At which share of Zn replaced by Hg does the volume per atom of ZnTe (zinc blende) reach 29.51 Å³, within 0.30 Å³? Calculations with PBE in ABINIT answer this. The choice is limited to 0, 25, 50 and 75 %, since runs are possible only there.

The first run, at 75 %, gives 34.85 Å³. At the first setting, which lies at one end of those available, the value is too high. It follows that the next candidate is 25 %. This run gives 31.23 Å³. The last two runs, joined by a straight line, point to about 1 %. At 0 %, the nearest available setting, the value is 29.51 Å³. That is close enough to 29.51 Å³. The search needed three runs in all.